The in-plane stress of GaInO3 (R32) is to reach 5.618 GPa within 0.700 GPa. The biaxial strain in the (0001) plane needed is found by calculations with PBEsol in VASP. Calculations can be run at -2, -1, +1 and +2 % and at no other settings.

Starting at -2 %, the result is -7.837 GPa. +1 % comes next, because the value is too low and more stretching needs more tensile stress. It yields 3.664 GPa. Right direction, not far enough. Next +2 %: 7.156 GPa. Search ended without a match. Results for the adjacent settings +1 % and +2 % enclose 5.618 GPa but are outside tolerance. +2 % comes closest with 7.156 GPa, and a straight line between the two crosses the target near +1.6 %.